The question was at which pressure the minimum direct gap of MgCdSn2O6 (R3) reaches 1.759 eV, to within 0.020 eV. I've tried to answer it with PBE calculations in Quantum ESPRESSO 7.5. We can run at 0, 3, 6 and 9 GPa, but not at anything in between or beyond those.

A first calculation at 0 GPa came out at 1.709 eV. The first run used a setting at one end of the range, and its result was too low. That leaves only the settings on one side, so I tried 3 GPa next, which gave 1.811 eV. So the search ends without a match. The target, 1.759 eV, falls between the results for the neighbouring settings 0 GPa and 3 GPa, and neither is within the tolerance. The closest result is 1.709 eV, for 0 GPa. On a straight line between the two, the target would be met at about 1.5 GPa.